### The biaxial strain in the (001) plane at which Ba3ZrTi2O9 (Amm2) reaches a target density

Runs with PET-OMAD-S in UPET are used to find the biaxial strain in the (001) plane at which Ba3ZrTi2O9 (Amm2) has a density of 6.12 g/cm³, to within 0.01 g/cm³. Calculations are available only at the following settings: -1, 0, +1 and +2 %.

The first run, at 0 %, gives 6.21 g/cm³. As the result to date is too high, and because stretching a crystal usually lowers its density, the search moves to +2 %. This gives 6.03 g/cm³.

Drawing a straight line through the last two results gives about +1.0 % for the target. The run is made at +1 %, the nearest available setting, and yields 6.12 g/cm³. This value is acceptable, being within the tolerance, and the search concludes with three runs in all.

Below, the runs set out above are listed in full, in the order in which they were made.

| strain (%) | density (g/cm³) |
|---|---|
| 0 | 6.21 |
| 2 | 6.03 |
| 1 | 6.12 |